## The pressure that gives Co3RuSi8 (Cmmm) a chosen density

The search varies the pressure until the density of Co3RuSi8 (Cmmm) matches 5.623 g/cm³ within 0.020 g/cm³, using PBEsol in VASP. Only the settings 0, 4, 8 and 12 GPa are available for this search.

At 0 GPa, the first calculation gives 5.322 g/cm³. The current value is too low. It is known that pressure raises the density. This points the search to 4 GPa, and the run there gives 5.429 g/cm³.

A linear estimate from the last two runs puts the target near 11.3 GPa. The run at 12 GPa, the closest setting available, gives 5.624 g/cm³. The search stops at 12 GPa, which gives 5.624 g/cm³ and so meets the target. It needed three runs.

The table that follows collects the runs described above in chronological order.

```
pressure (GPa)  density (g/cm³)
0                         5.322
4                         5.429
12                        5.624
```